Which share of S replaced by Se brings the formation energy of Al2CdS4 (spinel) to its target value

Using LDA in VASP, we searched for the share of S replaced by Se that brings the formation energy of Al2CdS4 (spinel) to -0.9727 eV/atom, with a tolerance of 0.0200 eV/atom. Our runs are restricted to 0, 37.5, 62.5, 87.5 and 100 %, which means any answer must come from among these points.

The search opened with a run at 62.5 %, which gave -0.8936 eV/atom.

The result lay too high. To learn which way to move, we ran a second calculation at 37.5 %, giving -0.9741 eV/atom. The result matches the target of -0.9727 eV/atom within the tolerance, and with two runs made the search was finished.